Search over thickness of a film with (100) faces for GaCuO2 (Pna2_1). Goal: surface energy = 0.923 J/m² within 0.002 J/m². Runs: r2SCAN, the unnamed code. Runs are available only at 5.3, 8, 10.7 and 13.3 Å.

Initial setting 8 Å, result 0.874 J/m².

Value too low. Probe at 13.3 Å to find the direction: 0.924 J/m².

This is within the tolerance around the target of 0.923 J/m², so the search ends here after two runs.